Problem: find the biaxial strain in its plane for which the mean nearest-neighbour distance of GePbSe2S2 (single layer) is 2.5203 Å, within 0.0010 Å. Method: calculations with LDA, carried out in CP2K. We are restricted to runs at 0, +0.8, +1.6 and +2.4 %.

The search begins with a run at 0 %, which gives 2.5029 Å. It is known that stretching a crystal usually moves its atoms apart. Since the value so far is too low, this points the search toward +0.8 %, and that setting gives 2.5114 Å.

A linear estimate based on the last two runs gives about +1.64 %. Running at the nearest setting, +1.6 %, yields 2.5199 Å. No more runs are needed, since this result is within the tolerance of the target.

For reference, all runs from this solution are collected here in the order they were carried out.

```
strain (%)  mean nearest-neighbour distance (Å)
0                                        2.5029
0.8                                      2.5114
1.6                                      2.5199
```